Matching a desired minimum direct gap among crystals that contain cadmium

Which of 8 crystals that contain cadmium has a minimum direct gap of 1.05 eV, within 0.03 eV? To find out, the minimum direct gap is calculated with PBE+U in Elk, one candidate at a time. The crystal structures used here had previously been brought to equilibrium with PBE. The table below lists the mean atomic mass of each candidate, which is already known.

\begin{tabular}{lrr}
\hline
candidate & structure & mean atomic mass (u) \\
\hline
CdZnS2 & P-4m2 & 60.48 \\
ZnCdTe2 & P-4m2 & 108.25 \\
CdF2 & fluorite & 50.14 \\
Cd2SeS & P-4m2 & 83.96 \\
ZnCdSeS & P3m1 & 72.21 \\
Zn3CdSe2S2 & Cmm2 & 66.33 \\
ZnCdSe2 & P-4m2 & 83.93 \\
CdS & zinc blende & 72.23 \\
\hline
\end{tabular}

Past results for crystals that contain cadmium suggest that a higher mean atomic mass mostly comes with a smaller minimum direct gap. The search leans on that tendency when picking candidates. The first candidate is ZnCdTe2, and its minimum direct gap comes out at 0.85 eV. The value lies below the target. A lower mean atomic mass is needed, and Cd2SeS, with 83.96 u, gives 0.70 eV. Cd2SeS breaks the rule of thumb by moving away from the target, so more than the mean atomic mass must be at work. The search continues nonetheless. Since the value is below the target, the search moves to a crystal with a lower mean atomic mass, namely ZnCdSeS (72.21 u), which gives 1.25 eV. A linear estimate places the target at a mean atomic mass of around 76.48 u, so the next candidate is CdS, whose mean atomic mass is 72.23 u. It gives 1.04 eV. That is within the tolerance, so this crystal is the one the search was looking for, found after four runs.